### Matching a target effective electron mass within a set of crystals of three elements

Which of 9 crystals of three elements has an effective electron mass of 0.78 mₑ, within 0.03 mₑ? We calculate the effective electron mass one candidate at a time with PBEsol in SIESTA 5.4.2. Here is the minimum direct gap of each candidate, as found in earlier calculations.

```
candidate  structure  minimum direct gap (eV)
NaTaO2      P6_3/mmc                    1.355
ZrHfO4        I4_1/a                    4.184
Al5BN6            R3                    4.406
Mg3CdS4        P-43m                    2.662
Li2SnCl6       Fm-3m                    2.037
CaAg2S2        P-3m1                    0.921
MgSnN2         I-42d                    1.023
Sc4Al3N7          Cm                    1.175
Na2Zn2O3      P2_1/c                    1.192
```

Earlier results give us a hint for crystals of three elements. Those whose minimum direct gap is larger mostly have an effective electron mass that is larger, so we pick candidates with that in mind.

We start with Mg3CdS4, whose effective electron mass comes out as 0.22 mₑ. That is too low, so the next candidate should have a larger minimum direct gap: ZrHfO4, with 4.184 eV. It gives 0.79 mₑ. With this result within the tolerance, we have found our crystal after two runs in total.